Here is the search for an ionisation energy of 4.57 eV, within 0.10 eV, among 8 films that contain molybdenum. The ionisation energy was calculated for one candidate at a time, with PBE in GPAW.

Here are the band gaps of the candidates, as known from previous calculations:

| candidate | crystal structure | film | band gap (eV) |
|---|---|---|---|
| TlMo3Te3(0001) | P6_3/m | 9.2 Å | 0.17 |
| SrMoO4(001) | I4_1/a | 9.1 Å | 3.60 |
| Sr2RuMoO6(100) | I4/m | 11.2 Å | 0.19 |
| ReMoTe2S2(110) | Imm2 | 10.2 Å | 0.20 |
| KAlMo2O8(10-10) | P-3m1 | 4.9 Å | 0.48 |
| Ba2ZnMoO6(110) | Fm-3m | 11.6 Å | 1.90 |
| SrMoGeO6(11-20) | P312 | 5.2 Å | 2.51 |
| CdMoSnO6(11-20) | P312 | 10.7 Å | 1.90 |

Within films that contain molybdenum, earlier results point to a higher ionisation energy for those with a larger band gap in most cases, so I used that as a guide.

For TlMo3Te3(0001), the first candidate, the ionisation energy came out as 4.45 eV.

The value falls short, which calls for a larger band gap. ReMoTe2S2(110), with 0.20 eV, gave 4.63 eV.

This crystal fits the target, so no further candidates needed checking.